For AcN (wurtzite), the biaxial strain in the (0001) plane is sought that gives a volume per atom of 24.90 Å³ to within 0.01 Å³. Each setting is evaluated with r2SCAN in the unnamed plane-wave code. Because the runs were restricted to -0.75, 0, +0.75 and +1.5 %, intermediate settings are not considered here.

The first run, at 0 %, gives 24.95 Å³. Given that stretching a crystal usually gives it more volume, and that the present value is too high, the setting −0.75 % follows. Its result is 24.90 Å³. With this value inside the tolerance, no further runs are needed.